Our goal here is a density of 3.136 g/cm³ for BP (wurtzite), within 0.008 g/cm³. We vary the pressure and calculate each setting with r2SCAN in the unnamed code. Here the calculations cover 0, 2.5, 5, 7.5 and 10 GPa and no other settings.

The first run, at 0 GPa, gives 2.972 g/cm³. Right now we are too low. Here the physics helps: pressure raises the density. That points us to 5 GPa, which gives 3.056 g/cm³. Fitting a straight line to the last two results, we land at roughly 9.8 GPa. The closest setting is 10 GPa, and there we get 3.135 g/cm³. That is within the tolerance, so we stop here after three runs.

The table below lists every run from above, in the order we ran them.

\begin{tabular}{lr}
\hline
pressure (GPa) & density (g/cm³) \\
\hline
0 & 2.972 \\
5 & 3.056 \\
10 & 3.135 \\
\hline
\end{tabular}